**Setting the density of Al2Ga3Sb5 (R3m) through adjustment of the biaxial strain in the (0001) plane**

The question addressed here is which biaxial strain in the (0001) plane gives Al2Ga3Sb5 (R3m) a density of 4.70 g/cm³, to within 0.02 g/cm³. Runs are carried out with PBE in VASP. Calculations can be run only at the following settings: 0, +1.5, +3 and +4.5 %.

The first run, at 0 %, gives 4.81 g/cm³. The value so far is too high. Since stretching a crystal usually lowers its density, the next setting lies on the side this indicates, and +1.5 % gives 4.70 g/cm³. This is within tolerance of the target, so the search ends here.